Our task is to locate the strain along [001] under uniaxial stress that brings the volume per atom of Ba2TaBiO6 (Fm-3m) to 16.253 Å³, within 0.010 Å³, by means of PBE calculations in VASP. The search is restricted to the settings at which runs can be performed, namely -1.5, -0.75, 0, +0.75 and +1.5 %.

The calculation at 0 %, our starting point, gives 16.318 Å³. Because stretching a crystal usually gives it more volume, a result that is too high tells us on which side of the current setting to look. The next run uses -1.5 % and yields 16.176 Å³. Drawing a straight line through the two most recent points, we expect the target at roughly -0.69 %. The closest setting we can use is -0.75 %. It gives 16.247 Å³. This agrees with the target within the tolerance, and the search concludes.